We look for a crystal among 12 chlorine-doped crystals with a change in volume per atom of 4.28 %, to within 0.20 %. Each run covers one candidate, with PBEsol in the unnamed code. Earlier calculations have already provided the distance to the site's neighbours of every candidate:

```
candidate    crystal structure                      defect  mean distance to neighbours (Å)
Mg2SiO4                  P-3m1  Cl-doped, cell of 42 atoms                           2.3446
VAg3O4                    C2/c  Cl-doped, cell of 32 atoms                           2.2577
Th2SbIO2                  P4mm  Cl-doped, cell of 24 atoms                           3.3436
ZnCd5Se2S4                  Cm  Cl-doped, cell of 24 atoms                           2.7279
MnCrO4                    Cmmm  Cl-doped, cell of 24 atoms                           2.2039
ZnAg2SiO4                   Pc  Cl-doped, cell of 32 atoms                           2.2067
BeCd5Se3S3                P3m1  Cl-doped, cell of 48 atoms                           2.7231
LuScSi2O7                   C2  Cl-doped, cell of 33 atoms                           2.7270
Zn3Cd3TeSe5               P3m1  Cl-doped, cell of 36 atoms                           2.7773
Ga4SnSb2Te               I-42m  Cl-doped, cell of 32 atoms                           2.7729
ZnWO4                     P2/c  Cl-doped, cell of 24 atoms                           2.2779
Mg2InCuS4                I-42m  Cl-doped, cell of 32 atoms                           2.6602
```

For chlorine-doped crystals, earlier results link a larger distance to the site's neighbours mostly to a smaller change in volume per atom. The next candidate is chosen accordingly. The first calculation, for Cl-doped Th2SbIO2, gives -1.67 %. The value falls short, so we choose a smaller distance to the site's neighbours. Cl-doped Mg2SiO4, with 2.3446 Å, gives 3.49 %. This is too low, so next is a crystal with a smaller distance to the site's neighbours: Cl-doped ZnAg2SiO4, with 2.2067 Å. It gives 4.39 %. That matches the target of 4.28 %, so this crystal is the one sought. The search ends after three runs.